### Screening crystals with the bcc structure for a target elastic constant C12

I search 11 crystals with the bcc structure for an elastic constant C12 of 203.72 GPa, within 8.00 GPa. Each candidate gets its own MACE-MPA-0 calculation in MACE 0.3.16. Here is the volume per atom for each candidate, as known from earlier calculations.

\begin{tabular}{lr}
\hline
candidate & volume per atom (Å³) \\
\hline
Na & 36.6 \\
Ti & 17.0 \\
V & 13.2 \\
Au & 18.2 \\
Ru & 14.5 \\
Co & 11.1 \\
Rb & 88.4 \\
Mo & 15.6 \\
Sc & 24.5 \\
Mg & 22.7 \\
Nb & 18.2 \\
\hline
\end{tabular}

Among crystals with the bcc structure, a larger volume per atom mostly goes with a lower elastic constant C12, according to earlier results. That guides which candidate I try.

For Na, the first candidate, the elastic constant C12 comes out at 6.91 GPa. Too low, so I move to a smaller volume per atom. Co has 11.1 Å³ and comes out at 209.22 GPa. This lies within the tolerance, so the search ends with this crystal after two runs.